Among 13 crystals that contain nickel we look for a crystal whose maximum atomic spin moment is 2.83 μB to within 0.08 μB. Each candidate is calculated separately with PBEsol, using GPAW 26.7.0.

The table below gives the density of states near the Fermi level of every candidate, taken from earlier calculations.

```
candidate	structure	DOS within 0.2 eV of the Fermi level (states/eV per atom)
MnAlNi2	Heusler	0.674
Co3Ni3Sn2	Pmm2	1.331
InCo2Ni	Cmmm	1.529
Ni3Cu	P-6m2	1.513
Fe3Ni4Pt	Pmmm	0.859
CoNi2Ru	F-43m	1.577
AlCoNiRh	I-4m2	1.022
Fe5Ni3Pt2	P4/mmm	0.714
Mn2CoNi	P2/m	1.570
MnNi2Ge	Heusler	0.674
MnNiRhPb	F-43m	0.775
MnAl2Ni3	P4/mmm	0.552
TiFe3NiPt	Amm2	0.699
```

For crystals that contain nickel, earlier results suggest that a higher density of states near the Fermi level usually comes with a smaller maximum atomic spin moment, so the choice follows that trend. We start with AlCoNiRh, which gives 1.25 μB. The value is too low. Moving to a lower density of states near the Fermi level, we calculate MnAl2Ni3, whose density of states near the Fermi level is 0.552 states/eV per atom, and obtain 3.31 μB. Since the value exceeds the target, we turn to a crystal with a higher density of states near the Fermi level, MnNiRhPb (0.775 states/eV per atom). Its result is 3.55 μB. The result for MnNiRhPb departs from the expected trend and takes the value away from the target, so the density of states near the Fermi level cannot be all that matters. The search continues. A candidate with a higher density of states near the Fermi level should bring the value down. The next one is Fe3Ni4Pt, whose density of states near the Fermi level is 0.859 states/eV per atom, and it gives 2.80 μB. This crystal is the one sought, and the search ends.